### Band gap across crystals with the wurtzite structure

Using revPBE in GPAW, candidates from 12 crystals with the wurtzite structure are calculated one after the other until one has a band gap within 0.20 eV of 5.15 eV. No relaxation was part of these runs. The structures had already been relaxed with PBEsol. Already available for every candidate is the mean atomic mass, listed here.

\begin{tabular}{lr}
\hline
candidate & mean atomic mass (u) \\
\hline
BAs & 42.87 \\
HgS & 116.33 \\
ZnTe & 96.49 \\
AlN & 20.49 \\
BN & 12.41 \\
MgTe & 75.95 \\
LuS & 103.52 \\
CdTe & 120.00 \\
NbN & 53.46 \\
CdS & 72.23 \\
MgS & 28.18 \\
ZnS & 48.72 \\
\hline
\end{tabular}

Among crystals with the wurtzite structure, a higher mean atomic mass has mostly gone with a smaller band gap in earlier results, so the choice is made with that in mind.

First candidate: LuS, with a band gap of 0.00 eV. Too low. Next is BN, which has a lower mean atomic mass (12.41 u), giving 5.24 eV. That matches the target within tolerance, and the search ends with this crystal.